Search for a target minimum direct gap among crystals of four elements

The aim is to find, among 13 crystals of four elements, a crystal whose minimum direct gap equals 3.058 eV to within 0.100 eV. Candidates are evaluated successively by vdW-DF-cx calculations with Quantum ESPRESSO. Prior to these calculations, all structures had been relaxed using PBEsol. The candidates and their known mean atomic mass are listed as follows.

| candidate | structure | mean atomic mass (u) |
|---|---|---|
| Li2TaNbO6 | R3 | 38 |
| CsGeI2Cl | P4/mmm | 99 |
| Al2GaBN4 | Pmm2 | 24 |
| Zn2CdSe2S | P3m1 | 72 |
| Al2GaSbAs2 | Imm2 | 66 |
| K2LaScTe4 | C2/m | 97 |
| MgPbSeS | R3m | 86 |
| ScGa2InN4 | P-42m | 44 |
| K2LaAlTe4 | C2/m | 94 |
| GaCu2BS4 | I-4 | 42 |
| Pb5TeSe2S2 | R-3m | 139 |
| SrCa2Ti3O9 | Amm2 | 30 |
| Ba2TiSnO6 | P4/mmm | 54 |

Earlier results for crystals of four elements show that those with a higher mean atomic mass mostly have a smaller minimum direct gap. This tendency guides the choice of candidates. For the first candidate, MgPbSeS, the calculation yields 1.145 eV. This result is too low, so a crystal with a lower mean atomic mass is chosen next: Al2GaBN4, with a mean atomic mass of 24 u. It gives 3.006 eV. This crystal is therefore the one sought, and the search ends after two runs.